Among 13 crystals that contain palladium, a crystal with a maximum atomic spin moment of 4.3 μB, within 0.1 μB, was sought. Candidates were calculated one after another using PBE in CP2K 2026.2. Values of density of states near the Fermi level for each candidate, taken from earlier calculations, were as follows.

| candidate | structure | DOS within 0.2 eV of the Fermi level (states/eV per atom) |
|---|---|---|
| MnFeNiPd | Ama2 | 0.96 |
| FePd | WC type | 1.00 |
| MnFePd | P3m1 | 0.75 |
| MnZnPd2 | Pmmm | 0.30 |
| Ni3Pd | Fm-3m | 1.48 |
| PdRuSi | P-62m | 0.92 |
| Ni2Pd | CdI2 type | 1.61 |
| MnPd | R-3m | 0.70 |
| FePdB2 | I-4m2 | 0.55 |
| Fe2PdPt | P4/mmm | 0.67 |
| FeNiPdPt | Pmmm | 0.77 |
| MnFe2CoPd2 | P2/m | 0.81 |
| MnFePd6 | P4/mmm | 0.76 |

The choice was guided by earlier results for crystals that contain palladium: in most of them, a higher density of states near the Fermi level came with a smaller maximum atomic spin moment.

MnFe2CoPd2 was calculated first and gave 3.8 μB. To bring the value up toward the target, MnPd was taken next for its lower density of states near the Fermi level of 0.70 states/eV per atom. The result was 4.3 μB. The tolerance was met with this crystal, and the search ended.